Progress on adjusting biaxial strain in the (001) plane to bring the volume per atom of NbCoAgRh (Pmmm) to a target value

At which biaxial strain in the (001) plane does NbCoAgRh (Pmmm) reach a volume per atom of 14.477 Å³, within 0.020 Å³? We settle this with PBEsol calculations done in CP2K. The calculations can be done at 0, +1, +2 and +3 % and at no other settings.

Our first calculation was done at +3 %. It gives 14.616 Å³. Our current value was too high. Physics helps here: stretching a crystal usually gives it more volume. That fixes the side of the next setting, +1 %, and the run there gave 14.353 Å³.

A straight line through the last two runs reaches the target at about +1.9 %. The nearest setting available is +2 %, and it gives 14.487 Å³. This lies close enough to the target value of 14.477 Å³, so no further runs are needed.